To find a crystal among 9 crystals of space group P4/nmm with a bulk modulus of 30 GPa, within 1 GPa, the candidates were calculated one by one with PET-OMat-S+D3(BJ), using UPET. The formation energy of each candidate was already known from earlier calculations and is listed below.

| candidate | formation energy (eV/atom) |
|---|---|
| CaLiSb | -0.98 |
| RbCdP | -0.34 |
| ZnSe | -0.50 |
| SrCaH4 | -0.60 |
| KCdP | -0.37 |
| TiBrCl | -1.20 |
| CsMgSb | -0.58 |
| RbMgSb | -0.57 |
| CsCdP | -0.35 |

In selecting candidates, I relied on the trend found earlier for crystals of space group P4/nmm: those with a higher formation energy mostly showed a lower bulk modulus.

First, CaLiSb was calculated, with a result of 41 GPa.

To bring the value down, the search moved to a higher formation energy: SrCaH4, with -0.60 eV/atom, gave 40 GPa.

The result was too high. A candidate with a higher formation energy was therefore chosen, RbCdP at -0.34 eV/atom, and it gave 29 GPa.

This crystal therefore matched the target of 30 GPa, and the search was complete after three runs.